**Finding a wanted change in volume per atom among indium-doped crystals**

Target: a change in volume per atom of 2.877 %, within 0.100 %. The candidates are 13 indium-doped crystals. Their change in volume per atom is calculated one by one with SevenNet-0 in SevenNet 0.13.0. The table below shows the distance to the site's neighbours for each candidate. These values come from earlier calculations.

| candidate | crystal structure | defect | mean distance to neighbours (Å) |
|---|---|---|---|
| CaHg | CsCl type | In-doped, cell of 32 atoms | 3.30 |
| CoNiRuGe6 | P3m1 | In-doped, cell of 36 atoms | 2.88 |
| Si5GeN8 | R-3m | In-doped, cell of 56 atoms | 2.07 |
| Sn3PbTe4 | Cmmm | In-doped, cell of 32 atoms | 3.17 |
| Al4Co3Rh | Im-3m | In-doped, cell of 32 atoms | 2.61 |
| Mg6AlSn | P-6m2 | In-doped, cell of 24 atoms | 3.17 |
| NbSiAs | P4/nmm | In-doped, cell of 24 atoms | 2.70 |
| MgCdS2 | R-3m | In-doped, cell of 28 atoms | 2.73 |
| ZnHgTeSe | R3m | In-doped, cell of 28 atoms | 2.73 |
| NbAl10Mo | P312 | In-doped, cell of 36 atoms | 2.89 |
| CdHgTeSe | P3m1 | In-doped, cell of 36 atoms | 2.79 |
| CuAg2Sn | Pmn2_1 | In-doped, cell of 32 atoms | 2.92 |
| CdTe | zinc blende | In-doped, cell of 32 atoms | 2.91 |

Among indium-doped crystals, a larger distance to the site's neighbours mostly goes with a smaller change in volume per atom. Earlier results show this. The choice of candidate follows from it.

The first candidate is In-doped NbSiAs. Its change in volume per atom comes out at 2.341 %. The value falls short. A smaller distance to the site's neighbours should help. In-doped Al4Co3Rh has 2.61 Å and gives 2.077 %. The value for In-doped Al4Co3Rh lies further off than before. Other things besides the distance to the site's neighbours matter. The search proceeds. Since the value is too low, the search moves to a smaller distance to the site's neighbours. The choice is In-doped Si5GeN8 (2.07 Å), which gives 2.916 %. That is the crystal looked for. No further candidates are needed.